Calculations with PBE, run in VASP 6.6.1, were set up to find the strain along [0001] under uniaxial stress at which the band gap of Si3N4 (P6_3/m) reached 4.48 eV, give or take 0.03 eV. Only a fixed set of settings was available for the simulations: -1.6, -0.8, 0, +0.8 and +1.6 %.

At 0 %, the starting point, the result was 4.25 eV. That was too low, and a single run could not show which way to go, so a second run followed at +1.6 %. It gave 3.90 eV. The last two runs, joined by a straight line, pointed to roughly -1.05 %. At -0.8 %, the closest setting on offer, the result was 4.42 eV. The result moved toward the target without reaching it, so the search continued to -1.6 %, which gave 4.49 eV. With that, the target of 4.48 eV was met, and the search stopped.